AlInAs2 (R3m): solving for the share of As replaced by Sn at a given lattice parameter c

The task is to find the share of As replaced by Sn that puts the lattice parameter c of AlInAs2 (R3m) at 20.6257 Å, with a tolerance of 0.0400 Å. We calculate with MACE-MPA-0, using MACE 0.3.16. The available settings are 0, 7.14, 12.5 and 25 %. There are no runs at any other setting.

At 12.5 %, the result is 20.8635 Å. Too high, and one run alone gives no direction. At 7.14 % the result is 20.7591 Å. A linear estimate from the last two runs gives about 0.3 %. The closest available setting is 0 %, and it gives 20.5984 Å. That is close enough to 20.6257 Å, within the tolerance, so the search ends after three runs.

The table lists every run described above, in the order in which they were made.

```
share replaced (%),c (Å)
12.5,20.8635
7.14,20.7591
0,20.5984
```